Calculations with WC in GPAW determine at which pressure the volume per atom of TiIr3 (Cu3Au type) reaches 14.18 Å³, to within 0.02 Å³. No setting other than 0, 2, 4, 6 and 8 GPa can be run.

The search starts at 8 GPa, which gives 13.84 Å³.
It is known that pressure lowers the volume per atom. The value so far is too low, so the search continues with 6 GPa, which yields 13.92 Å³.
The linear estimate from the last two runs is about -0.5 GPa. The closest setting available is 0 GPa, which gives 14.17 Å³.
That result meets the target of 14.18 Å³ within the tolerance. The search stops after three runs.